The task is to find the biaxial strain in the (001) plane at which SnPb2TeS2 (Immm) has a mean nearest-neighbour distance of 2.894 Å, within 0.003 Å. The runs use LDA in CP2K. At settings other than -4.5, -3, -1.5 and 0 %, no runs are possible.

At 0 %, the first run gives 2.910 Å. So far the result is too high, and stretching a crystal usually moves its atoms apart. This points to -1.5 % as the next setting. It gives 2.894 Å. Since this lies within the tolerance of the target value, no further runs are needed.